The target is a band gap of 4.393 eV, within 0.200 eV. The candidates are 12 crystals that contain hafnium. They are calculated one after the other with LAK in VASP.

The mean nearest-neighbour distance of every candidate has been calculated before. These values appear in the table.

| candidate | structure | mean nearest-neighbour distance (Å) |
|---|---|---|
| Mg2HfTiO6 | R3 | 1.977 |
| Zr2HfTiO8 | P-1 | 2.030 |
| ZrHf | WC type | 3.207 |
| HfPt2 | I4/mmm | 2.803 |
| ZrHfO4 | P-4m2 | 2.065 |
| HfRhGe | P-62m | 2.631 |
| HfPd3 | Cu3Au type | 2.869 |
| MgHfAl2O6 | P4/mmm | 1.954 |
| HfWN2 | P-6m2 | 2.210 |
| ZrHfS4 | I-4m2 | 2.539 |
| HfSi3O8 | C2/m | 1.810 |
| HfTi2Pb3O9 | P4mm | 2.050 |

Among crystals that contain hafnium, those with a larger mean nearest-neighbour distance mostly have a smaller band gap. We use this trend to choose the next candidate. HfTi2Pb3O9 is calculated first and gives 2.214 eV. The result is below the target, so we pick a crystal with a smaller mean nearest-neighbour distance. This is HfSi3O8, with 1.810 Å. It yields 4.296 eV. Its result lies within the tolerance of the target value, 4.393 eV. This crystal is the one sought.